# Matching a target maximum zone-centre phonon frequency without LO shift in MgZnO2 (P3m1) by varying the strain along [0001] under uniaxial stress

This search looks for the strain along [0001] under uniaxial stress that brings the maximum zone-centre phonon frequency without LO shift of MgZnO2 (P3m1) to 543.01 cm⁻¹, with a tolerance of 0.80 cm⁻¹, using PBEsol calculations run in VASP 6.6.1. The available settings for this search are -3, -1.5, 0, +1.5 and +3 %, so the answer has to be taken from these alone.

We begin at 0 %, which yields 535.56 cm⁻¹. The value is below the target. Since one run alone does not indicate the direction, we try +3 %, which gives 525.93 cm⁻¹. From a straight line through the latest two values, the target falls at roughly −2.3 %. Running the nearest setting, −3 %, gives 542.92 cm⁻¹. This lies within the tolerance, which completes the search.